**Finding the pressure that gives ScAgSe2 (P-3m1) a desired minimum direct gap**

We ask at which pressure the minimum direct gap of ScAgSe2 (P-3m1) reaches 0.88 eV, within 0.01 eV, and answer this with PBEsol calculations in VASP. Runs are available at 0, 1, 2 and 3 GPa and at no other settings.

A first run at 0 GPa returns 0.96 eV. Because the first run was already at a limit of the range and came out too high, the remaining choices all fall on one side. 1 GPa was next in line and produced 0.92 eV. The linear estimate based on the last two runs is about 2.0 GPa. Running at 2 GPa, the nearest setting on offer, gives 0.88 eV. That result lies within the tolerance, and no further runs were needed. The search took three runs in total.